## Sr2ZrPbO6 (Fm-3m): adjusting pressure to reach a target volume per atom

This search concerns Sr2ZrPbO6 (Fm-3m): which pressure gives a volume per atom of 14.11 Å³, within 0.03 Å³? Each run is an SCAN calculation in VASP. Only the settings 0, 2.5, 5 and 7.5 GPa are available, so the search is limited to these values.

The search opens with a run at 0 GPa, which gives 14.72 Å³. The value so far is too high. Since pressure lowers the volume per atom, we move to 2.5 GPa, which gives 14.49 Å³. A straight line through the last two runs reaches the target at about 6.6 GPa. The nearest available setting is 7.5 GPa, which gives 14.09 Å³. This meets the target of 14.11 Å³ within the tolerance. The search is complete.